Finding a target maximum zone-centre phonon frequency without LO shift among crystals of space group P4/mmm

Question: which of these 11 crystals of space group P4/mmm reaches a maximum zone-centre phonon frequency without LO shift of 224.80 cm⁻¹, within 20.00 cm⁻¹? We answer it with PET-OMat-S in UPET, one candidate per run.

For each candidate, the volume per atom is known from earlier work. Here are the values.

| candidate | volume per atom (Å³) |
|---|---|
| Cs2GePbBr6 | 39.602 |
| Sc2Ga8Cu | 17.373 |
| K2LiFeH6 | 11.926 |
| BaSc2SnO6 | 14.226 |
| Co2Cu2N | 10.892 |
| TaNb3Co12 | 12.076 |
| Lu2Ga8Cu | 18.323 |
| Re5Mo3 | 15.380 |
| Al7Si | 16.154 |
| AlCd7 | 22.140 |
| Re2MoO9 | 13.710 |

Among crystals of space group P4/mmm, the maximum zone-centre phonon frequency without LO shift is mostly lower where the volume per atom is larger. This is known from earlier results. We choose candidates with it in mind.

The search begins with BaSc2SnO6, which gives 659.29 cm⁻¹.

The result is too high. Next comes a crystal with a larger volume per atom. We take AlCd7 (22.140 Å³) and get 152.56 cm⁻¹.

A straight line through the last two results reaches the target at a volume per atom of about 21.012 Å³. The nearest remaining candidate is Lu2Ga8Cu, with 18.323 Å³. We get 208.98 cm⁻¹.

The search ends here, after three runs. This is the crystal we looked for.